Screening films with (110) faces for a chosen surface energy

We are looking for a surface energy of 1.18 J/m², within 0.03 J/m², among 11 films with (110) faces. The surface energy is calculated for one crystal at a time, with Stillinger-Weber in LAMMPS 22 Jul 2025. For each candidate, the mean nearest-neighbour distance is known from earlier calculations and is shown in the table.

| candidate | crystal structure | film | mean nearest-neighbour distance (Å) |
|---|---|---|---|
| CdSe(110) | zinc blende | 11.0 Å | 2.62 |
| GaN(110) | zinc blende | 11.0 Å | 1.95 |
| HgZnTe2(110) | I-42d | 6.7 Å | 2.68 |
| HgS(110) | zinc blende | 18.7 Å | 2.54 |
| HgSe(110) | zinc blende | 13.1 Å | 2.63 |
| ZnTe(110) | zinc blende | 17.1 Å | 2.64 |
| Cd3SeS2(110) | Cmc2_1 | 18.8 Å | 2.54 |
| CdZnS2(110) | I-42d | 7.9 Å | 2.40 |
| ZnSe(110) | zinc blende | 16.2 Å | 2.45 |
| Zn2CdS3(110) | Cmc2_1 | 11.7 Å | 2.38 |
| CdS(110) | zinc blende | 6.3 Å | 2.53 |

Earlier results for films with (110) faces show that those with a larger mean nearest-neighbour distance mostly have a lower surface energy. We use this to guide the choice. We start with CdSe(110), which gives 0.78 J/m². Being below the target, the result points to a smaller mean nearest-neighbour distance. For ZnSe(110) (mean nearest-neighbour distance 2.45 Å), the calculation gave 0.95 J/m². Since the result is too low, Zn2CdS3(110) comes next. Its mean nearest-neighbour distance of 2.38 Å is smaller. The calculation gives 1.06 J/m². This is too low, so a crystal with a smaller mean nearest-neighbour distance is chosen next: GaN(110), with a mean nearest-neighbour distance of 1.95 Å. It gives 2.42 J/m². The search ends without finding a suitable crystal. By our rule and the values computed so far, the mean nearest-neighbour distance should lie between 1.95 Å and 2.38 Å, yet none of the remaining candidates falls there. The closest result was for Zn2CdS3(110), which gave 1.06 J/m².